For KSbF6 (P4_2/mcm), the question is which pressure gives a band gap of 5.289 eV within 0.010 eV. Each run is a PBEsol calculation in VASP. Calculations are available only at 0, 2.5, 5 and 10 GPa.

At 0 GPa, the starting point, the result is 5.031 eV. Because the first run, at the end of the range, gave too low a value, all remaining candidates lie on one side. The next is 5 GPa, with a result of 5.159 eV. The last two results, joined by a straight line, point to about 10.1 GPa. At 10 GPa, the nearest setting, the result is 5.284 eV. The result lies within the tolerance, and the search stops here.